## Picking one of the crystals that contain germanium by its minimum direct gap

Which of 10 crystals that contain germanium has a minimum direct gap of 0.40 eV, within 0.08 eV? The minimum direct gap is computed one candidate at a time with PBE in SIESTA 5.4.2. Relaxation was done separately, with PBEsol.

Candidates and their known mean atomic mass:

<table>
<tr><th>candidate</th><th>mean atomic mass (u)</th></tr>
<tr><td>Si5Ge6Pb (C2)</td><td>65.3</td></tr>
<tr><td>SiGe6O8 (P6_3mc)</td><td>39.5</td></tr>
<tr><td>Si5Ge6Pb (P-4m2)</td><td>65.3</td></tr>
<tr><td>ZrSiGe2O6 (Pmm2)</td><td>36.1</td></tr>
<tr><td>OsGe (P2_13)</td><td>131.4</td></tr>
<tr><td>Si3GeSn2N8 (Pm)</td><td>36.2</td></tr>
<tr><td>Hf2TiGeO8 (P-4m2)</td><td>50.5</td></tr>
<tr><td>Si3Ge3N8 (R-3m)</td><td>29.6</td></tr>
<tr><td>SiGe5N8 (R-3m)</td><td>35.9</td></tr>
<tr><td>MnGeO3 (R-3)</td><td>35.1</td></tr>
</table>

Among crystals that contain germanium, those with a higher mean atomic mass have mostly had a smaller minimum direct gap in earlier results. That guides which candidate to try.

1. First candidate Si3GeSn2N8, result 2.16 eV.
2. Too high. A higher mean atomic mass should help, so OsGe (131.4 u) comes next and yields 0.40 eV.

That is the one, so no further candidates need to be checked.